The question here is at which biaxial strain in the (0001) plane the band gap of AlInP2 (P3m1) reaches 1.63 eV, to within 0.02 eV. We answer it with G0W0@PBE calculations in ABINIT. Structures were not relaxed in these runs but taken from a prior relaxation with PBEsol. The set of possible runs is fixed: -4.5, -3, -1.5 and 0 %.

The search begins with a run at -1.5 %, giving 2.01 eV.

Too high, then, and with one run there is no telling which direction helps. A run at -4.5 % follows and yields 1.64 eV. That is close enough to the target of 1.63 eV, and the search stops after two runs.